## Screening of films that contain indium for a given surface energy

The search covers 10 films that contain indium. Surface energy is calculated successively with PBE in Quantum ESPRESSO until a value within 0.04 J/m² of 0.91 J/m² is found.

Values of the mean nearest-neighbour distance, known from earlier calculations, are:

| candidate | crystal structure | film | mean nearest-neighbour distance (Å) |
|---|---|---|---|
| AlGaIn2N4(010) | Cm | 8.4 Å | 1.955 |
| In4AuIr(11-20) | R-3m | 6.9 Å | 2.744 |
| LaIn3(111) | Cu3Au type | 13.9 Å | 3.313 |
| In2Pt(111) | antifluorite | 11.2 Å | 2.777 |
| Ti4InSbC2(11-20) | P-6m2 | 8.0 Å | 2.272 |
| AlInCu2Se4(11-20) | P-3m1 | 5.9 Å | 2.408 |
| InCuAgPd(11-20) | P3m1 | 6.1 Å | 2.602 |
| AlIn2Cu3O6(100) | C2/m | 7.1 Å | 1.867 |
| La3ScIn2(10-10) | P-3m1 | 4.8 Å | 3.272 |
| TiIn(11-20) | WC type | 9.3 Å | 2.810 |

Among films that contain indium, a larger mean nearest-neighbour distance has mostly gone with a lower surface energy in earlier results, and the search uses this.

1. The search starts with Ti4InSbC2(11-20), which gives 1.83 J/m².
2. This is too high, so a crystal with a larger mean nearest-neighbour distance is next: La3ScIn2(10-10), with 3.272 Å. It gives 0.88 J/m².

With 0.88 J/m², La3ScIn2(10-10) meets the target of 0.91 J/m² after two runs.